A crystal with a specified minimum direct gap from among crystals of space group Cmc2_1

Among 8 crystals of space group Cmc2_1, we searched for one with a minimum direct gap of 0.984 eV, within 0.200 eV, calculating one candidate at a time with VASP at the LAK level. The geometries were taken from earlier relaxations performed with r2SCAN. The mean atomic mass of each candidate, which was already known, is listed in the following table.

```
candidate,mean atomic mass (u)
Mg3Hf2O7,45.16
Li2GeO3,22.42
Mg3Zr2O7,30.61
Cs2Te3,129.72
Zn2CdO3,48.53
Zn2CdTe3,104.33
Zn2CdSe3,80.01
Mg3Ti2O7,23.39
```

The choice among the candidates is guided by earlier results for crystals of space group Cmc2_1, in which a higher mean atomic mass mostly came with a smaller minimum direct gap. For the first candidate, Mg3Hf2O7, the calculation gives 5.510 eV. The value lies above the target, and the next candidate, Cs2Te3, has a higher mean atomic mass of 129.72 u. It yields 1.009 eV. This crystal is therefore the one that was looked for, and the search ends after two runs.